# Search among crystals that contain indium for a chosen effective electron mass

This entry searches 15 crystals that contain indium for an effective electron mass of 0.185 mₑ, within 0.020 mₑ. Each candidate is calculated in turn with PBE in GPAW 26.7.0. Before these calculations, each structure had been relaxed with PBEsol. Below is the minimum direct gap for every candidate. These values were calculated earlier.

```json
[
  {"candidate": "ScInO3", "structure": "R3c", "minimum direct gap (eV)": 2.88},
  {"candidate": "ScInO3", "structure": "R32", "minimum direct gap (eV)": 3.19},
  {"candidate": "YAlIn2N4", "structure": "Pm", "minimum direct gap (eV)": 1.02},
  {"candidate": "Na6InAuS4", "structure": "R-3", "minimum direct gap (eV)": 1.07},
  {"candidate": "Al2In3SbAs4", "structure": "Cm", "minimum direct gap (eV)": 0.34},
  {"candidate": "Ga2InAsP2", "structure": "P3m1", "minimum direct gap (eV)": 0.76},
  {"candidate": "AlInAs2", "structure": "P-4m2", "minimum direct gap (eV)": 0.72},
  {"candidate": "ScGa2InO6", "structure": "P-3m1", "minimum direct gap (eV)": 2.33},
  {"candidate": "Zn2Al3InO8", "structure": "R-3m", "minimum direct gap (eV)": 2.99},
  {"candidate": "AlGa2In3N6", "structure": "Cm", "minimum direct gap (eV)": 0.75},
  {"candidate": "ScAlGaInO6", "structure": "Cm", "minimum direct gap (eV)": 3.06},
  {"candidate": "Ga3In5S8", "structure": "C2", "minimum direct gap (eV)": 1.00},
  {"candidate": "InCuO2", "structure": "R-3m", "minimum direct gap (eV)": 0.78},
  {"candidate": "In2O3", "structure": "Ia-3", "minimum direct gap (eV)": 1.14},
  {"candidate": "LiIn2AuSe4", "structure": "I-4", "minimum direct gap (eV)": 0.39}
]
```

Earlier results for crystals that contain indium show that a larger minimum direct gap mostly goes with a larger effective electron mass. This guides the choice of candidates.

1. The first run is for ScAlGaInO6. Its effective electron mass is 0.344 mₑ.
2. Above the target. The search turns to ScGa2InO6, whose minimum direct gap is 2.33 eV, a smaller value. Its result is 0.303 mₑ.
3. This is too high. A crystal with a smaller minimum direct gap is next: In2O3, with 1.14 eV. It gives 0.177 mₑ.

This crystal is the match. The search took three runs.